Selection of crystals of space group R-3m by band gap

The task is to identify which of 8 crystals of space group R-3m has a band gap of 3.32 eV, within 0.10 eV. The band gap is calculated for one candidate at a time with HSE03 in the unnamed code. The geometries were taken from an earlier relaxation with r2SCAN. Each candidate is listed below together with its known mean atomic mass.

```
candidate	mean atomic mass (u)
NaAsSe2	64.0
Pd4Mo	104.3
ZnCdC2N4	32.2
TiV2C2	34.8
CdCN2	38.1
ZnCN2	26.4
LiAsSe2	60.0
CaZnO2	34.4
```

Among crystals of space group R-3m, a higher mean atomic mass has in earlier results mostly gone with a smaller band gap. The choice of candidates is guided accordingly. Starting with CaZnO2, the calculation yields a band gap of 3.70 eV. With the result too high, a candidate with a higher mean atomic mass is selected, namely CdCN2 at 38.1 u. It yields 3.38 eV. The crystal sought has thus been found after two runs.